The task is to find, among 8 point defects in crystals that contain sulfur, a crystal with a gap between filled and empty levels of 1.8 eV, to within 0.1 eV. Each candidate is calculated separately with r2SCAN0 in the unnamed plane-wave code.

For each candidate the distance to the site's neighbours is already known from previous calculations, as shown below.

```
candidate  crystal structure                      defect  mean distance to neighbours (Å)
LaGaS2O                 Pbcm   P-doped, cell of 40 atoms                            2.253
Ag3SO4F                P-43m  Na-doped, cell of 36 atoms                            2.392
Cu2ZnSnS4                I-4  Ru-doped, cell of 40 atoms                            2.339
Cu2HgGeS4             Pmn2_1  Si-doped, cell of 32 atoms                            2.137
CdCu2SiS4             Pmn2_1  Ge-doped, cell of 32 atoms                            2.213
AlAgS2                  P3m1                      25% Se                            2.481
CdS                 wurtzite  Ca-doped, cell of 36 atoms                            2.683
ZnS                   P6_3mc  Hg-doped, cell of 32 atoms                            2.497
```

Earlier results for point defects in crystals that contain sulfur show that those with a larger distance to the site's neighbours mostly have a larger gap between filled and empty levels. This guides the choice of the next candidate.

1. The first candidate is Ca-doped CdS. Its gap between filled and empty levels comes out as 3.3 eV.
2. Since the value is above the target, the next choice is Ru-doped Cu2ZnSnS4, whose distance to the site's neighbours is smaller at 2.339 Å. The result is 1.8 eV.

Ru-doped Cu2ZnSnS4 reaches 1.8 eV, close enough to 1.8 eV, after two runs.